Among 9 crystals of space group R-3, I looked for one with a density of 5.50 g/cm³, within 0.20 g/cm³, calculating one at a time with PBEsol in GPAW 26.7.0.

Here are the known values of the mean atomic mass for all the candidates.

```
candidate  mean atomic mass (u)
InBiO3                     74.4
NiMo6Se8                   84.4
ZrTiTa12                  165.0
KAsF6                      28.5
AlBiO3                     56.8
SbTe3H                    101.1
CaGeH6                     14.8
La4Hf3O12                  67.5
CaMgC2O6                   18.4
```

Earlier results for crystals of space group R-3 show that those with a higher mean atomic mass mostly have a higher density as well, so I used that to guide the choice.

First up was CaGeH6, with a result of 2.60 g/cm³. That is too low, so the next candidate needed a higher mean atomic mass: AlBiO3, with 56.8 u. It gave 6.54 g/cm³. A straight line through the last two results puts the target at a mean atomic mass of about 45.7 u. Of the candidates left, KAsF6 comes nearest (28.5 u), and it gave 3.30 g/cm³. Unfortunately, the search ended without finding it. What the results and the search rule point to is a mean atomic mass between 28.5 u and 56.8 u, and there is no untested candidate left in that range. The closest value was that of AlBiO3, at 6.54 g/cm³.